Which of 10 crystals of space group P2_1/c has a formation energy of -0.5265 eV/atom, within 0.0500 eV/atom? We calculate the formation energy for one candidate at a time with PBEsol in the unnamed code. The mean atomic mass needs no new calculation. Its values for all candidates are:

```
candidate  mean atomic mass (u)
AgSb2                    117.13
TaInSe2S2                 86.31
PdIrGe2                  110.97
ZrHfSi2                   81.47
FeAsSe                    69.91
CaBeO4                    18.85
HfSe2                    112.14
HfO2                      70.16
PtI2                     149.63
HfS2                      80.87
```

Within crystals of space group P2_1/c, earlier results show that the formation energy is mostly higher when the mean atomic mass is higher. Candidates are chosen with this in mind.

The first candidate is ZrHfSi2. Its formation energy comes out as -0.9636 eV/atom. The value is too low. TaInSe2S2, with a higher mean atomic mass of 86.31 u, comes next and gives -0.5168 eV/atom. This crystal is the one that was looked for, and the search ends.